The search covers 14 crystals that contain cobalt, looking for one with a formation energy of -0.4869 eV/atom, within 0.0600 eV/atom. Each candidate is calculated separately with PBE in VASP 6.6.1. The table shows the mean nearest-neighbour distance for every candidate, taken from earlier calculations.

| candidate | mean nearest-neighbour distance (Å) |
|---|---|
| TaCoRhRu (Pmmm) | 2.68 |
| MgZn3CoO5 (Imm2) | 2.14 |
| CoNiSi4 (R-3m) | 2.31 |
| AlCo (P2/m) | 2.46 |
| CoTc3 (Imm2) | 2.61 |
| MnFe2Co2 (C2/m) | 2.46 |
| TaCoRu2 (P4/mmm) | 2.70 |
| CoPtSiGe (P2_1/m) | 2.37 |
| FeCo3 (P-6m2) | 2.47 |
| CoNi2TeO6 (R3) | 2.01 |
| AlCoMo2 (F-43m) | 2.64 |
| In2Co3 (R-3m) | 2.53 |
| LuCoNiO4 (R3m) | 1.96 |
| Fe3Co3Pt2 (P-4m2) | 2.60 |

A pattern from earlier results for crystals that contain cobalt helps here: those whose mean nearest-neighbour distance is larger mostly have a formation energy that is higher.

Calculated first, CoNi2TeO6 yields a formation energy of -0.8258 eV/atom. The value is below the target, so the next choice is CoNiSi4, with a larger mean nearest-neighbour distance of 2.31 Å, and it gives -0.4436 eV/atom. That is close enough to the target to end the search, after two runs, with this crystal.